### Biaxial strain in the (100) plane required for a target density in Ag2CO3 (P2_1/m)

Calculations with PET-OMAD-S+D3(BJ) in UPET 0.3.1 determine the biaxial strain in the (100) plane at which the density of Ag2CO3 (P2_1/m) comes to 6.41 g/cm³, within 0.02 g/cm³. The available settings are limited to 0, +1.5, +3 and +4.5 %.

The first run, at 0 %, gives 6.51 g/cm³. So far the value was too high. The next setting, +3 %, lies on the side indicated by the fact that stretching a crystal usually lowers its density. Its result was 6.31 g/cm³. A straight line through the last two runs reaches the target at about +1.5 %. The nearest available setting, +1.5 %, gives 6.42 g/cm³. This lies within the tolerance of the target, so the search ends.